Using VASP with r2SCAN+D3(BJ), the search determines the biaxial strain in the (100) plane at which the density of MoSeS (C2/m) equals 5.76 g/cm³, within a tolerance of 0.02 g/cm³. Calculations are limited to a fixed set of settings, namely -2, -1, 0, +1 and +2 %.

At −1 %, the starting point, the result is 6.05 g/cm³. It is known that stretching a crystal usually lowers its density. With the value so far too high, the workflow continues on the side this indicates and calculates +1 %, which yields 5.86 g/cm³.

Drawing a straight line through the two most recent results puts the target near +2.1 %, so the next run uses the closest available setting, +2 %, and obtains 5.77 g/cm³. The result is within the tolerance, so the workflow accepts it and stops the search.

For reference, the runs described so far are listed below in the order in which they were performed.

| strain (%) | density (g/cm³) |
|---|---|
| −1 | 6.05 |
| 1 | 5.86 |
| 2 | 5.77 |